The effective hole mass of GaInS3 (Cm) is to be brought to 0.83 mₑ, with a tolerance of 0.01 mₑ, by varying the biaxial strain in the (010) plane. All values are obtained from LDA calculations in VASP. Calculations can be carried out at the following settings only: -0.75, 0, +0.75 and +1.5 %.

At 0 %, the calculation yields 0.87 mₑ.

A value above the target is obtained, and a second point is needed to see the trend. At -0.75 %, the result is 0.84 mₑ. The target of 0.83 mₑ is thus met within the tolerance, and the search is complete after two runs.